This search covers 9 crystals of space group P6_3/mmc. The target is a net spin moment per atom of 0.37 μB, with a tolerance of 0.08 μB, and I calculate the candidates singly with PBE+U in VASP. I start from earlier calculations, which give the volume per atom for every candidate:

| candidate | volume per atom (Å³) |
|---|---|
| GdLu2Fe7Si2 | 14.9 |
| Gd2Ga3Cu | 19.5 |
| Cs2RbNi2F9 | 18.3 |
| AlInNi2O5 | 11.5 |
| GaInCo2O5 | 12.2 |
| Ba3Eu3Bi2C2 | 32.5 |
| Sr3Ni2MoO9 | 12.4 |
| GdCrGe3 | 18.4 |
| Cs3FeNi2F9 | 16.3 |

Earlier results for crystals of space group P6_3/mmc indicate that the net spin moment per atom tends to be larger when the volume per atom is larger, so I chose candidates with this in mind.

I started with AlInNi2O5. Its net spin moment per atom comes out as 0.00 μB.

The value is below the target. I therefore chose Sr3Ni2MoO9, with its larger volume per atom of 12.4 Å³, and got 0.13 μB.

The value is too low. So the next pick is GdLu2Fe7Si2, whose volume per atom is larger, at 14.9 Å³. It gives 0.35 μB.

With this result, I have found the crystal I was looking for, after three runs.